### Selecting from films with (100) faces by ionisation energy

Among 8 films with (100) faces, a crystal with an ionisation energy of 5.303 eV, within 0.030 eV, is sought. Candidates are calculated one after another with LDA, using CP2K. The crystal structures had been relaxed with PBE beforehand.

The table below lists the band gap of each candidate, as obtained in earlier calculations.

```
candidate        crystal structure              film  band gap (eV)
Na4ZrCO6(100)                   C2            14.0 Å            2.8
ZnHg4Te5(100)                I-4m2             4.6 Å            1.5
Ga2O3(100)                    C2/m            12.1 Å            1.8
Sc2GeTe3Se(100)               Imm2            14.5 Å            0.5
Ge3SnPb2(100)                I-4m2             4.5 Å            0.4
Mg5ZnO6(100)                  C2/m             6.4 Å            2.9
Si(100)                       C2/m  10.4 Å, H-capped            1.2
YCrO3(100)                    Pnma            11.2 Å            0.4
```

In earlier results for films with (100) faces, the ionisation energies and band gaps mostly rise together: a larger band gap goes with a higher ionisation energy. The search draws on this. The search starts with Na4ZrCO6(100), for which the calculation gives 4.621 eV. Because the result lies below the target, the choice falls on a crystal with a larger band gap, namely Mg5ZnO6(100) (2.9 eV). The calculated value is 5.317 eV. With this result inside the tolerance, the search identifies this crystal as the one sought.